Using vdW-DF-C09 in SIESTA, the share of Mg replaced by Cd is varied until the density of MgCl2 (CdI2 type) lies within 0.09 g/cm³ of 2.41 g/cm³. Runs are possible at 0, 33.3, 66.7 and 100 % only, so the answer has to be one of these settings.

The search begins at 66.7 %, with a result of 3.65 g/cm³. Since the value is above the target and a single run gives no direction, a second run follows at 100 %, giving 4.23 g/cm³. The wrong direction was taken, so 33.3 %, on the other side, is tried next. It yields 3.04 g/cm³. Further along in the same direction, the run at 0 % gives 2.40 g/cm³. Here the target of 2.41 g/cm³ is met within the tolerance, after four runs in total. For exactly 2.41 g/cm³, interpolation between the runs gives about 0.5 %.